The question addressed here is which of 12 crystals that contain oxygen has an effective electron mass of 0.43 mₑ, within 0.02 mₑ. The effective electron mass is calculated with MS2 in GPAW 26.7.0, one candidate at a time. The table below gives, for each candidate, the band gap from earlier calculations.

<table>
<tr><th>candidate</th><th>structure</th><th>band gap (eV)</th></tr>
<tr><td>GeO2</td><td>P4_12_12</td><td>3.66</td></tr>
<tr><td>YAlO3</td><td>R-3c</td><td>5.50</td></tr>
<tr><td>LaAgO2</td><td>R-3m</td><td>2.99</td></tr>
<tr><td>RbSrCO3F</td><td>P-6m2</td><td>4.64</td></tr>
<tr><td>NaSrCO3F</td><td>P-6m2</td><td>3.88</td></tr>
<tr><td>HfSnO4</td><td>P-4m2</td><td>2.20</td></tr>
<tr><td>SnPbO3</td><td>cubic perovskite</td><td>2.03</td></tr>
<tr><td>CaHfO3</td><td>cubic perovskite</td><td>4.00</td></tr>
<tr><td>LuBO3</td><td>R-3c</td><td>5.35</td></tr>
<tr><td>SrHfO3</td><td>cubic perovskite</td><td>4.02</td></tr>
<tr><td>InAgO2</td><td>R-3m</td><td>0.31</td></tr>
<tr><td>SiO2</td><td>P4_12_12</td><td>6.04</td></tr>
</table>

For crystals that contain oxygen, earlier results indicate that the effective electron mass is mostly larger where the band gap is larger. The choice of the next candidate follows this.

A first calculation for YAlO3 yields 1.05 mₑ. This is too high, so a crystal with a smaller band gap is taken next: InAgO2, whose band gap is 0.31 eV. It gives 0.31 mₑ. As the value falls short of the target, the next candidate is chosen with a larger band gap. This is SnPbO3 (2.03 eV), which yields 0.26 mₑ. For SnPbO3, the result deviates further from the target, which the rule of thumb does not predict. Factors other than the band gap evidently contribute, and the search continues. With the value too low, GeO2 is chosen next for its larger band gap of 3.66 eV. Its result is 0.44 mₑ. This crystal is the one looked for, and no further candidates need to be examined.